Screening crystals of space group P2/m for a target density

Which of these 14 crystals of space group P2/m has a density of 8.342 g/cm³, within 0.200 g/cm³? We calculate the density one candidate at a time, using PET-OMat-S in UPET 0.3.1. For every candidate, the mean atomic mass is known in advance. It is given below.

| candidate | mean atomic mass (u) |
|---|---|
| Fe5Ni3Pt2 | 85 |
| Si3GeO8 | 24 |
| Co2CuAgSn4 | 96 |
| SiGe3O8 | 31 |
| CoRu | 80 |
| HfTi2TaN4 | 64 |
| HfTi5N6 | 42 |
| Y3Sc2BN6 | 38 |
| GaAlSb2 | 85 |
| Zr2HfTiN4 | 58 |
| FeRuTe2Se2 | 95 |
| TaNb2P3 | 77 |
| ScAlIn2N4 | 45 |
| Al5Ni2Ru3 | 56 |

In earlier results for crystals of space group P2/m, mean atomic mass and density mostly rise together. A higher mean atomic mass points to a higher density. The next candidate is picked on that basis. First candidate: FeRuTe2Se2. Its density is 7.860 g/cm³. Too low. We choose Co2CuAgSn4, with a higher mean atomic mass of 96 u. It gives 8.251 g/cm³. This is the crystal in question, and the search is done.